**Finding the biaxial strain in the (001) plane that gives TiTaNbRu3 (Pmm2) a wanted mean nearest-neighbour distance**

The question here concerns TiTaNbRu3 (Pmm2): what biaxial strain in the (001) plane brings its mean nearest-neighbour distance to 2.6522 Å, give or take 0.0009 Å? Calculations with PET-OMAD-S, carried out in UPET, provide the answer. For this question we are restricted to runs at -2.25, -1.5, -0.75 and 0 %.

The search opens with a run at 0 %, and the result is 2.6635 Å. The result up to this point is too high. It is known that stretching a crystal usually moves its atoms apart, so the setting has to be shifted accordingly, and with -1.5 % the calculation gives 2.6516 Å. That is within the tolerance around the target of 2.6522 Å, which brings the search to an end.